The aim is to find the strain along [100] under uniaxial stress that brings the mean nearest-neighbour distance of Ta3W2 (Fmmm) to 2.743 Å, with a tolerance of 0.001 Å. Runs were done with PET-OMAD-S in UPET 0.3.1. It should be kept in mind that calculations are possible at -3, -2, -1 and 0 % and at no other settings.

The first run, at 0 %, gives 2.748 Å. The value so far is too high. Since stretching a crystal usually moves its atoms apart, the next run uses -2 %, which gives 2.742 Å. The target of 2.743 Å is thus met within tolerance, and the search stops here. An interpolation between the calculated points places exactly 2.743 Å at roughly -1.67 %.